We search 13 crystals of space group R3m for an effective electron mass of 1.68 mₑ, within 0.07 mₑ, and calculate the effective electron mass for one candidate at a time with PBEsol in GPAW 26.7.0. From earlier calculations, I already know the band gap of every candidate:

| candidate | band gap (eV) |
|---|---|
| Ge2SnN4 | 1.0 |
| MgPbTeSe | 0.4 |
| Li3NbTeS3 | 2.2 |
| AlInO3 | 2.2 |
| Si4Ge3SnC8 | 1.2 |
| Ba2HF3 | 4.0 |
| NaNbO3 | 2.4 |
| HfSi4PbN8 | 0.4 |
| MgHgS2 | 0.8 |
| ScAlN2 | 2.9 |
| Al3In2SbAs4 | 0.3 |
| ZrTiSn2O6 | 2.0 |
| Al2BiSb | 0.5 |

Earlier results for crystals of space group R3m show that those with a larger band gap mostly have a larger effective electron mass. I use this to guide the choice. For the first candidate, HfSi4PbN8, we obtain 0.24 mₑ. The value falls short of the target. We therefore try ScAlN2, which has a larger band gap of 2.9 eV, and obtain 1.71 mₑ. The search stops here, after two runs, because this crystal meets the target closely enough.